Setting the lattice parameter b of MgZn2O3 (Cm) by share of Zn replaced by In

I ran PET-OMat-S in UPET 0.3.1 to find the share of Zn replaced by In at which MgZn2O3 (Cm) reaches a lattice parameter b of 3.2995 Å. The tolerance was 0.0030 Å. At the moment the only settings I can compute are 0, 8.33, 12.5 and 25 %.

The first run, at 12.5 %, gives 3.3409 Å. This is too high. I needed a second point to see the direction. At 0 % I get 3.2989 Å. This is close enough to 3.2995 Å. The search ends after two runs. For exactly 3.2995 Å, interpolation between the runs gives about 0.18 %.